Adjustment of biaxial strain in the (0001) plane to set the density of W3MoTe8 (P-6m2)

Calculations with rev-vdW-DF2 in VASP 6.6.1 were used to find the biaxial strain in the (0001) plane giving W3MoTe8 (P-6m2) a density of 9.28 g/cm³, within 0.04 g/cm³. Only the settings -3, -1.5, 0, +1.5 and +3 % were available for the runs.

A first run at 0 % gave 9.08 g/cm³.

With the value so far too low, the search moved to the side indicated by the physics, because stretching a crystal usually lowers its density. The run at -1.5 % gave 9.28 g/cm³. The result fell within the tolerance, and no further runs were needed.